Matching a wanted ionisation energy within films with (11-20) faces

We search 11 films with (11-20) faces for an ionisation energy of 6.28 eV, within 0.05 eV, running r2SCAN in VASP on a single candidate at each step. All calculations use structures relaxed beforehand with PBEsol. Earlier calculations give the band gap of each candidate, as listed below.

```
candidate            crystal structure                     film  band gap (eV)
InBAsP(11-20)                     P3m1                    3.7 Å          1.256
In2SbP(11-20)                     P3m1                    6.6 Å          0.892
Mg5Zn5Te4Se6(11-20)                  –  10 Å, Te at the surface          2.812
LiInO2(11-20)                     R-3m                    4.8 Å          1.583
NaBiTe2(11-20)                     R3m                   10.5 Å          1.195
Sn5Te4Se(11-20)                   R-3m                    8.8 Å          0.600
InAlSb2(11-20)                     R3m                    9.0 Å          0.992
MgHgTeSe(11-20)                    R3m                    4.4 Å          2.189
AlInSbAs(11-20)                    R3m                    8.7 Å          1.196
Zn5Cd3Hg2O10(11-20)                  –   8 Å, Hg at the surface          1.392
CdS(11-20)                    wurtzite                   10.3 Å          2.221
```

The search draws on earlier results for films with (11-20) faces, which show that a larger band gap mostly comes with a higher ionisation energy. A calculation on AlInSbAs(11-20) opens the search and returns 5.16 eV. Since the value is too low, the next choice is CdS(11-20), with a larger band gap of 2.221 eV. The calculation returns 6.32 eV. This crystal is the one the search looks for, so the search ends here.